A Fermi velocity of 2.80 ×10⁵ m/s, within 0.10 ×10⁵ m/s, is the target for a search among 11 crystals of space group R-3m. The calculations use AM05 in Quantum ESPRESSO, one candidate after another. Relaxation of the crystal structures was done first, with PBE. Known values of the mean atomic mass for all candidates:

| candidate | mean atomic mass (u) |
|---|---|
| MnNi | 56.8 |
| NiAg | 83.3 |
| In2PCl | 74.0 |
| ZrHfC2 | 73.4 |
| Co3Pd | 70.8 |
| Co3Ir | 92.3 |
| AlInBi2 | 139.9 |
| FeNi | 57.3 |
| MnCdO2 | 49.8 |
| Co3Cu | 60.1 |
| Co3Rh | 69.9 |

For crystals of space group R-3m, earlier results link a higher mean atomic mass to a higher Fermi velocity in most cases. The choice of the next candidate follows this trend. The calculation for FeNi comes first and yields 3.56 ×10⁵ m/s. This is too high, so the next candidate has a lower mean atomic mass: MnCdO2, at 49.8 u. It gives 2.42 ×10⁵ m/s. A linear estimate from the last two results points to a mean atomic mass of about 52.3 u. The closest remaining candidate is MnNi, at 56.8 u, which gives 2.72 ×10⁵ m/s. The result lies within the tolerance, so this crystal is the one sought. The search took three runs.